The aim is the share of Pd replaced by Rh giving Pd (fcc) a density of 12.284 g/cm³, within 0.020 g/cm³, found by PBEsol calculations in VASP 6.6.1. Values exist only at 0, 25, 50, 75 and 100 %, with no intermediate settings.

Initially, at 75 %, the value is 12.530 g/cm³. As the value is too high and the trend unknown, a second run at 50 % yields 12.409 g/cm³. A linear estimate places the target at about 24 %. The run at the nearest setting, 25 %, yields 12.289 g/cm³. The target of 12.284 g/cm³ is thus met within the tolerance.